Pressure as a route to a target lattice parameter a in Ga4CdNiBi4 (C222)

The aim is to find the pressure at which Ga4CdNiBi4 (C222) has a lattice parameter a of 6.418 Å, within 0.008 Å. Each run is a PBEsol calculation in VASP 6.6.1. Runs can only be done at 0, 1.5, 3 and 4.5 GPa.

A first run at 0 GPa gives 6.529 Å.

So far the result is too high. It is known that pressure usually shortens the lattice parameters. This points to 1.5 GPa as the next setting, which gives 6.471 Å.

A straight line through the last two points crosses the target at about 2.9 GPa. Of the available settings, 3 GPa is nearest. It gives 6.420 Å.

That meets the target within the tolerance, so the search finishes with three runs.

All runs are collected here in the order they were carried out.

| pressure (GPa) | a (Å) |
|---|---|
| 0 | 6.529 |
| 1.5 | 6.471 |
| 3 | 6.420 |